Which of the crystals of space group R-3 has the volume per atom I want?

I look for a volume per atom of 13.0 Å³, within 0.2 Å³, among 10 crystals of space group R-3. The calculations are done with SevenNet-l3i5 in SevenNet 0.13.0, one crystal at a time.

For every candidate the mean atomic mass is known in advance, as the following table shows.

\begin{tabular}{lr}
\hline
candidate & mean atomic mass (u) \\
\hline
KTaO3 & 54 \\
NbBiH2O6 & 40 \\
La2ScTiO6 & 47 \\
Li8HfO6 & 22 \\
Ca2ScRuO6 & 32 \\
NiSnO3 & 45 \\
LiTaO3 & 47 \\
ScAlO3 & 24 \\
CaSnBi2O6 & 67 \\
NaTaO3 & 50 \\
\hline
\end{tabular}

Earlier results tell me that, for crystals of space group R-3, the volume per atom mostly follows the mean atomic mass. This guides which candidate I try next.

For ScAlO3, the first candidate, I find 10.3 Å³.

The result is too low. The next candidate should have a higher mean atomic mass, so I take NbBiH2O6, with 40 u, and obtain 10.0 Å³.

With NbBiH2O6 the value went the wrong way, contrary to the rule of thumb. Clearly the mean atomic mass does not decide everything, and the search continues. Since the value lies below the target, I choose a crystal with a higher mean atomic mass. This is KTaO3 (54 u), which gives 15.7 Å³.

Since the value lies above the target, I choose a crystal with a lower mean atomic mass. This is La2ScTiO6 (47 u), which gives 13.0 Å³.

This is near enough to 13.0 Å³, and I take this crystal as the one sought.